### Searching crystals that contain selenium for a wanted maximum zone-centre phonon frequency without LO shift

Here it is shown how one of 13 crystals that contain selenium can be found with a maximum zone-centre phonon frequency without LO shift within 9.00 cm⁻¹ of 330.41 cm⁻¹. Each calculation is made with PET-OMat-S in UPET and covers a single candidate. The volume per atom of each candidate is known from earlier calculations and is listed in the following table.

| candidate | volume per atom (Å³) |
|---|---|
| Cu2GeSe2S (Cmc2_1) | 21.0 |
| Mg2GaCuSe4 (I-42m) | 24.7 |
| ZnAu2SiSe4 (I-4) | 24.6 |
| MgZn2Se2S (P-3m1) | 19.0 |
| Cd7Te5Se2 (R3m) | 34.5 |
| Pb4Te2SeS (P2/m) | 31.9 |
| RuMoTe2Se2 (P2/m) | 21.8 |
| Pb7Se3S4 (R-3m) | 28.3 |
| Hg2SnTe2Se (P-3m1) | 28.7 |
| WSeO6 (P4/mmm) | 13.6 |
| Ti6SeS5 (P-6m2) | 15.2 |
| Cu2SeS (P3m1) | 18.6 |
| Zn4Se3S (P-43m) | 22.7 |

The choice of candidates can be guided by earlier results for crystals that contain selenium. In those, the maximum zone-centre phonon frequency without LO shift was mostly lower when the volume per atom was larger.

The search is started with RuMoTe2Se2. Its maximum zone-centre phonon frequency without LO shift comes out as 235.60 cm⁻¹.

This result is too low, so a crystal with a smaller volume per atom is chosen next: Cu2SeS, whose volume per atom is 18.6 Å³. It gives 336.12 cm⁻¹.

The crystal that was sought has thus been found.